Among 10 crystals with the rock-salt structure, we look for one with a refractive index of 1.967 within 0.030. r2SCAN calculations in the unnamed code handle one candidate after the other.

Earlier calculations supply these values of the minimum direct gap for the candidates:

| candidate | minimum direct gap (eV) |
|---|---|
| RbI | 4.45 |
| BaTe | 2.36 |
| MgO | 5.68 |
| CsF | 6.23 |
| RbCl | 5.55 |
| MgSe | 3.44 |
| RbBr | 4.89 |
| AgBr | 3.21 |
| CaSe | 3.46 |
| RbF | 6.47 |

For crystals with the rock-salt structure, earlier results link a larger minimum direct gap to a lower refractive index in most cases, and the choice of the next candidate follows this trend. The first candidate is CaSe, with a refractive index of 2.254. Since the value is too high, we move to a larger minimum direct gap and calculate RbBr (4.89 eV), which yields 1.551. A linear estimate through the last two results gives a minimum direct gap of about 4.04 eV for the target. RbI, at 4.45 eV, comes closest among those left and yields 1.625. After three runs, the search stops with no crystal found. The results and the search rule place the minimum direct gap of the wanted crystal between 3.46 eV and 4.45 eV. No untried candidate lies in this interval. The nearest value comes from CaSe, with 2.254.